The task was to set the share of Rb replaced by Ag so that RbCl (rock salt) had a band gap of 3.08 eV, within 0.10 eV. Calculations with PBE0@PBE in GPAW answered it. The crystal structures had been relaxed with PBEsol before these calculations. The answer had to come from runs at 0, 25, 50, 75 and 100 %. Those were the only settings allowed.

At 0 %, the first run gave 7.11 eV. The first run sat at the edge of the available settings, and its value came out too high. That left one side to search. 25 % came next and gave 4.19 eV. We had moved the right way, though not enough. A run at 50 % gave 3.71 eV.

The linear estimate from the last two runs was about 83 %. The nearest setting we could use was 75 %. There the value was 3.34 eV. From the last two runs, a straight line gave about 93 %. We took 100 %, the closest available. It gave 3.10 eV. That fell within the tolerance. No further run was needed.